## Search over biaxial strain in the (110) plane for a chosen strain normal to the plane in YN (rock salt)

Search over the biaxial strain in the (110) plane for YN (rock salt), target strain normal to the plane 0.82 %, tolerance 0.08 %. Method MACE-MPA-0+D3(BJ), program MACE. Runs can be set up at -1.6, -0.8, +0.8 and +1.6 %. Intermediate settings are not possible.

Initial setting +1.6 %. Result: -0.71 %. With the value too low, +0.8 % is taken next, since a crystal that is stretched in a plane usually gets thinner across it. Obtained: -0.36 %.

A straight line through the last two runs reaches the target at about -1.90 %. Nearest available setting -1.6 %: 0.80 %. That meets the target 0.82 % within tolerance. Search stopped after three runs.